We search among 12 germanium-doped crystals for one with a maximum gap near the Fermi level of 2.27 eV. A difference of 0.10 eV is allowed. Each candidate is calculated in turn with r2SCAN+D3(BJ) in the unnamed code. For each candidate, earlier calculations provide the distance to the site's neighbours. The following table collects them.

```
candidate    crystal structure                      defect  mean distance to neighbours (Å)
Al7GaP8                     Pm  Ge-doped, cell of 32 atoms                            2.429
GaCd2AgTe4               I-42m  Ge-doped, cell of 32 atoms                            2.734
SiS2                    P2_1/c  Ge-doped, cell of 36 atoms                            2.221
Bi2O3                     P31c  Ge-doped, cell of 40 atoms                            1.802
MoS2                  P6_3/mmc  Ge-doped, cell of 24 atoms                            2.609
WSe2                  P6_3/mmc  Ge-doped, cell of 54 atoms                            2.562
SnS2                 CdI2 type  Ge-doped, cell of 27 atoms                            2.446
ZnSnP2                   P-4m2  Ge-doped, cell of 32 atoms                            2.496
Al2In2Sb3As                 Pm  Ge-doped, cell of 32 atoms                            2.539
CdS                   wurtzite  Ge-doped, cell of 48 atoms                            2.641
GaS                       R-3m  Ge-doped, cell of 28 atoms                            2.467
YGaO3                   P6_3cm  Ge-doped, cell of 30 atoms                            1.931
```

Among germanium-doped crystals, a larger distance to the site's neighbours mostly goes with a smaller maximum gap near the Fermi level. Earlier results show this. It guides our choice.

We begin with Ge-doped GaS and obtain 1.11 eV.

Too low. We need a smaller distance to the site's neighbours, so we take Ge-doped SiS2 (2.221 Å). It gives 3.28 eV.

The straight line through the last two results reaches the target at a distance to the site's neighbours of about 2.335 Å, and Ge-doped Al7GaP8 (2.429 Å) is closest among those left. It gives 1.74 eV.

This search finds no crystal. The results so far suggest a distance to the site's neighbours between 2.221 Å and 2.429 Å. The rule of the search suggests the same. But no candidate left to try lies in that range. Of all results, Ge-doped Al7GaP8 came closest, at 1.74 eV.